### Matching a target density in Ca2SnTeO6 (C2/m) by varying the biaxial strain in the (001) plane

The density of Ca2SnTeO6 (C2/m) is to be brought to 5.06 g/cm³, within 0.01 g/cm³. The required biaxial strain in the (001) plane is found by runs with PBE, done in VASP 6.6.1. No settings other than 0, +0.5, +1 and +1.5 % can be used for the runs.

A first run at +1 % gives 5.03 g/cm³.

The present value is too low. The side to search is set by a known relation: stretching a crystal usually lowers its density. Accordingly +0.5 % is used. It yields 5.06 g/cm³. The run at +0.5 % gives 5.06 g/cm³. The target is met. The search took two runs.